The question for Cd2TeSe (P3m1) is which strain along [1-100] under uniaxial stress gives a mean nearest-neighbour distance of 2.6790 Å within 0.0007 Å. Runs with PET-OMAD-S in UPET 0.3.1 settle it. We can run the calculation at -3, -2, -1 and 0 %, but not at any other setting.

We start at −1 % and obtain 2.6773 Å.

The current result is too low, and stretching a crystal usually moves its atoms apart. The search accordingly continues with 0 % and obtains 2.6810 Å.

Between the neighbouring settings −1 % and 0 %, the result passes 2.6790 Å, but neither setting lands within the tolerance. The best available is −1 %, which gives 2.6773 Å. Interpolating linearly between the two results gives an estimate of about −0.5 %.